The task is to find the biaxial strain in the (001) plane at which LaH2 (fluorite) has a c-axis Drude plasma energy of 3.904 eV, within 0.006 eV. The runs use PBEsol in the unnamed plane-wave code. Runs can be made only at -1, -0.5, +0.5 and +1 %. Settings in between cannot be run.

A first calculation at +0.5 % yields 3.968 eV. This is too high. One run does not show the direction. A second run at +1 % gives 3.994 eV.

The last two runs define a straight line. It hits the target near −0.73 %. The run at −0.5 %, the nearest setting, gives 3.907 eV. This lies within the tolerance. The search ends.